At which share of S replaced by Se does the entropy at 298 K of ScS (rock salt) come to 34.56 J/(K·mol of atoms)? The tolerance is 0.40 J/(K·mol of atoms). To answer this, I ran PBEsol calculations in Quantum ESPRESSO. Runs are possible only at the following settings: 0, 25, 50, 75 and 100 %.

The search begins at 25 %. Here the result is 28.59 J/(K·mol of atoms). So far the value is too low. A single run cannot show the direction. The next run is at 0 %. It gives 26.14 J/(K·mol of atoms). Following a straight line through the last two points, the target lies near 86 %. The next run is therefore at 75 %. It gives 32.92 J/(K·mol of atoms). I drew a straight line through the last two results. It meets the target at about 93 %. The nearest setting is 100 %, which gives 34.56 J/(K·mol of atoms). The target of 34.56 J/(K·mol of atoms) is met within the tolerance. The search took four runs.